We now ask at which share of In replaced by Al the lattice parameter c of GaInN2 (R-3m) reaches 5.5301 Å, to within 0.0200 Å, and we answer this with calculations using PBE in the unnamed code. Here the choice is limited: a run can be performed at 0, 33.3, 66.7 and 100 %, and at no other setting.

The search opens with a run at 66.7 %, which gives 5.2383 Å.
We are below the target and need a second point to see which way to go. At 100 % the calculation gives 5.1111 Å.
The last step went the wrong way, so we turn to the other side, to 33.3 %. It gives 5.3550 Å.
We are moving in the right direction but have not gone far enough. Continuing to 0 %, we obtain 5.5188 Å.
The result therefore lies close enough to the target of 5.5301 Å, and we stop after four runs.